# Progress report: biaxial strain in the (001) plane and the volume per atom of ZrFe2Si2 (I4/mmm)

This part concerns ZrFe2Si2 (I4/mmm). Using PBE calculations in VASP 6.6.1, I search for the biaxial strain in the (001) plane at which its volume per atom is 13.63 Å³, give or take 0.03 Å³. I can only run calculations at the following settings: -2.4, -1.2, 0, +1.2 and +2.4 %.

My first calculation was at -2.4 %. The result is 13.50 Å³. The value so far was too low. Since stretching a crystal usually gives it more volume, I moved to 0 %, on the side this points to, and obtained 13.81 Å³. Drawing a straight line through the last two results, I estimate the target at roughly -1.4 %. I ran the closest available setting, -1.2 %, and got 13.65 Å³. This meets the target within the tolerance, so I concluded the search after three runs.